The target was a minimum direct gap of 0.920 eV, within 0.100 eV, among 12 crystals that contain germanium. Each candidate was calculated separately with PBEsol in the unnamed code. Before the search, the formation energy of each candidate was known from earlier calculations. The values were these.

| candidate | formation energy (eV/atom) |
|---|---|
| Hf2GeN4 (I-42d) | -1.0863 |
| MgGeSb2 (I-42d) | -0.0367 |
| Hf2GeN4 (P-3m1) | -0.8116 |
| Hf4PdPt3Ge4 (P-43m) | -0.9266 |
| GeSnO4 (P6_3mc) | -1.3693 |
| SiGe9 (I-4m2) | 0.0103 |
| Rb2Ag2SiGeO6 (C2) | -1.5501 |
| ZnGeAs2 (I-42d) | -0.1285 |
| SiGeSnCO8 (Imm2) | -1.5787 |
| Ti2SiGeO8 (I-4m2) | -2.5751 |
| Cs2GePbBr6 (Fm-3m) | -1.3321 |
| SiGeO4 (F-43m) | -2.1755 |

For crystals that contain germanium, earlier results showed that the minimum direct gap was mostly smaller where the formation energy was higher. The search made use of this.

The first candidate, SiGeSnCO8, gave a minimum direct gap of 2.085 eV.

A result that high called for a higher formation energy. The next candidate, Hf2GeN4 (P-3m1), with a formation energy of -0.8116 eV/atom, gave 0.606 eV.

Following a straight line through the two latest results, the target lay at a formation energy of about -0.9745 eV/atom. Hf4PdPt3Ge4, at -0.9266 eV/atom, was the nearest of those left and gave 0.904 eV.

After three runs, Hf4PdPt3Ge4 was found to meet the target of 0.920 eV, with 0.904 eV.